**Finding the biaxial strain in the (010) plane at which Ta2GeTe (Imm2) reaches a set volume per atom**

We look for the biaxial strain in the (010) plane that brings the volume per atom of Ta2GeTe (Imm2) to 18.93 Å³, within 0.06 Å³, calculating each setting with PBEsol in GPAW 26.7.0. Only the settings -3, -1.5, 0, +1.5 and +3 % are available, so the search is limited to these values.

Run one is at -3 %. It gives 18.42 Å³. Our value is too low, and stretching a crystal usually gives it more volume. The search therefore moves to -1.5 %, where we get 18.68 Å³. A linear estimate based on the last two runs gives -0.1 %. Next is 0 %, the closest available setting, with a result of 18.95 Å³. The value lies within the tolerance of the target, so no further runs are needed.